The task: find, among 8 crystals with the zinc-blende structure, a crystal whose band gap equals 0.4 eV to within 0.1 eV. PBEsol calculations in SIESTA 5.4.2 handle one candidate at a time. The calculations start from structures already relaxed with PBE.

Each candidate comes with a known mean atomic mass, listed below.

<table>
<tr><th>candidate</th><th>mean atomic mass (u)</th></tr>
<tr><td>TlAs</td><td>139.7</td></tr>
<tr><td>GaP</td><td>50.3</td></tr>
<tr><td>GeSn</td><td>95.7</td></tr>
<tr><td>RuSi</td><td>64.6</td></tr>
<tr><td>TiC</td><td>29.9</td></tr>
<tr><td>MnSi</td><td>41.5</td></tr>
<tr><td>GaAs</td><td>72.3</td></tr>
<tr><td>GaN</td><td>41.9</td></tr>
</table>

Earlier results for crystals with the zinc-blende structure show that those with a higher mean atomic mass mostly have a smaller band gap. We use this to guide the choice.

The search begins with GeSn and obtains 0.0 eV.

The value lies below the target, so the next candidate has a lower mean atomic mass: GaAs at 72.3 u, giving 0.2 eV.

A straight line through the last two results places the target at a mean atomic mass of about 48.9 u. Among the remaining candidates, GaP comes nearest, with 50.3 u, and gives 1.5 eV.

A linear estimate from the last two results suggests a mean atomic mass of roughly 68.9 u. The closest remaining candidate is RuSi (64.6 u), which yields 0.3 eV.

That matches the target 0.4 eV within the tolerance, and the search stops at this crystal after four runs.